The question was which of 10 crystals of three elements would give a bulk modulus of 87.81 GPa, with a tolerance of 9.00 GPa. Candidates were calculated one after the other with SevenNet-l3i5 in SevenNet.

We started from the volume per atom of the candidates, which earlier calculations had already provided, as given below.

| candidate | volume per atom (Å³) |
|---|---|
| Pb2SeS (P4/mmm) | 28.57 |
| CoIrMo (Imma) | 13.76 |
| Sn3PbTe4 (Pm-3m) | 33.59 |
| FePd2Pt (Fmmm) | 14.56 |
| Ti3TaCo8 (R3m) | 12.34 |
| Ru2SiGe (P2_1) | 14.06 |
| Co2NiCu (P2/m) | 11.16 |
| Cr2CN (P4/mmm) | 8.75 |
| Ag8O3F (P-3m1) | 15.01 |
| InFe6Si (R-3m) | 12.51 |

Among crystals of three elements, earlier results indicated that the bulk modulus was mostly lower where the volume per atom was larger. The search was guided by this. The calculation for the first candidate, Sn3PbTe4, gave 38.46 GPa. The value fell short of the target, so the search turned to a crystal with a smaller volume per atom, Pb2SeS at 28.57 Å³. The result was 49.05 GPa. Drawing a straight line through the last two results gave a volume per atom of about 10.20 Å³ for the target. We chose Co2NiCu, whose volume per atom of 11.16 Å³ was nearest among those left, and obtained 199.54 GPa. The result was above the target, and we moved to a larger volume per atom with Ag8O3F (15.01 Å³), which gave 103.44 GPa. At this point the search was ended. The results gathered over four runs and the rule behind the search indicated a volume per atom between 15.01 Å³ and 28.57 Å³ for the wanted crystal, but no candidate that had not yet been tried lay there. The closest value recorded was 103.44 GPa, found for Ag8O3F.